# CdSe (wurtzite): minimum direct gap against thickness of a film with (10-10) faces

At which thickness of a film with (10-10) faces does the minimum direct gap of CdSe (wurtzite) come to 0.928 eV? The answer is found by calculations with LDA in Quantum ESPRESSO. A deviation of up to 0.040 eV is accepted. The available settings are limited to 3.7, 7.4, 11.1 and 14.8 Å.

The starting setting is 11.1 Å. The calculated value there is 1.028 eV. The value is too high. One run is not enough to know which way to go. A second run at 14.8 Å provides this. It gives 0.905 eV. This meets the tolerance. The workflow ends the search.